The density of ScZnInO4 (R3m) depends on the biaxial strain in the (0001) plane. We look for the setting that gives 5.313 g/cm³, within 0.010 g/cm³. Each run uses MACE-MPA-0+D3(BJ) in MACE. The runs exist for -1, 0, +1 and +2 %, and for no other settings.

The search starts at 0 %, with a result of 5.346 g/cm³. Physics points the way here: stretching a crystal usually lowers its density. With the value too high, we pick +1 %. The result is 5.286 g/cm³. No setting meets the target of 5.313 g/cm³. The settings 0 % and +1 % are neighbours, and the target lies between their results. Neither result falls within the tolerance. The closest is +1 %, with 5.286 g/cm³. A straight line between the two results reaches 5.313 g/cm³ at about +0.6 %.